For 9 crystals of space group Cm, the question is which one has a volume per atom of 27.9 Å³ within 0.7 Å³. Runs use PET-MAD-S 1.6 with UPET 0.3.1, one crystal at a time.

The mean atomic mass is already known for each candidate:

```
candidate   mean atomic mass (u)
BaMgI2F2                   75.57
BaMgCl2F2                  45.09
Zr6HfCN6                   58.71
SiSn7                     107.38
BaMgBr2F2                  59.91
Cu4GeSnTe6                100.93
Mg2ZnCdS4                  44.33
Ta2NbV2C5                  61.67
YSc2Ga3N6                  39.34
```

Among crystals of space group Cm, a higher mean atomic mass has mostly gone with a larger volume per atom in earlier results. The choice of the next candidate relies on this, within crystals of space group Cm only. The search begins with YSc2Ga3N6, whose volume per atom comes out at 11.2 Å³. Too low: the search moves to a higher mean atomic mass, choosing Cu4GeSnTe6 (100.93 u). The result is 27.8 Å³. This matches the target of 27.9 Å³ within the tolerance, so the crystal is the one looked for.